Finding the biaxial strain in the (0001) plane at which GaN (wurtzite) reaches a given band gap

At what biaxial strain in the (0001) plane does the band gap of GaN (wurtzite) reach 2.83 eV, to within 0.02 eV? We answer this with calculations using G0W0@PBE in ABINIT. We start from structures that had already been relaxed with PBEsol. Only the settings -1.5, -0.75, 0, +0.75 and +1.5 % are open to calculation, so the search proceeds over this list alone.

At 0 %, the starting point, the result is 2.92 eV. We are above the target and do not yet know the direction to move in, so we calculate at −1.5 % as well and get 3.01 eV. If the last two results are joined by a straight line, the target falls at about +1.50 %. We calculate at +1.5 %, the available setting nearest to it, and get 2.70 eV. The results at 0 % and +1.5 % bracket the target, so we choose +0.75 % between them. This gives 2.83 eV. That is close enough to 2.83 eV to meet the tolerance, and the search is therefore finished.

The runs discussed so far are gathered here, listed in the order in which they were performed.

```
strain (%),band gap (eV)
0,2.92
-1.5,3.01
1.5,2.70
0.75,2.83
```